The task is to find the biaxial strain in the (001) plane at which the mean nearest-neighbour distance of Zr3Hf2Ti3N8 (P2/m) reaches 2.1507 Å, to within 0.0040 Å. Calculations with PBEsol in VASP are used to answer it. Only the settings -4.5, -3, -1.5 and 0 % are available for calculation.

Starting at 0 %, the value obtained is 2.1698 Å. It is known that stretching a crystal usually moves its atoms apart. As the present value is too high, the next run uses −3 %, which returns 2.1201 Å. A straight line through the last two runs suggests −1.2 %. The nearest setting that can be used is −1.5 %, giving 2.1510 Å. This meets the target of 2.1507 Å within tolerance. The search is complete after three runs.